Finding the pressure at which Nb2C (CdI2 type) reaches a target product of resistivity and mean free path

Target: a product of resistivity and mean free path of 16.5 ×10⁻¹⁶ Ω m² for Nb2C (CdI2 type), within 0.2 ×10⁻¹⁶ Ω m². Setting to vary: pressure. Each value is calculated with PBEsol in GPAW. Only 0, 3, 6 and 12 GPa can be used as settings.

At 3 GPa, the first run gives 17.2 ×10⁻¹⁶ Ω m².

That is above the target. A single run cannot tell the direction, so we also try 12 GPa. It gives 15.4 ×10⁻¹⁶ Ω m².

Draw a straight line through the last two points. It hits the target near 6.5 GPa. The next run is at 6 GPa and gives 16.5 ×10⁻¹⁶ Ω m².

The result lies within the tolerance, so the search is over.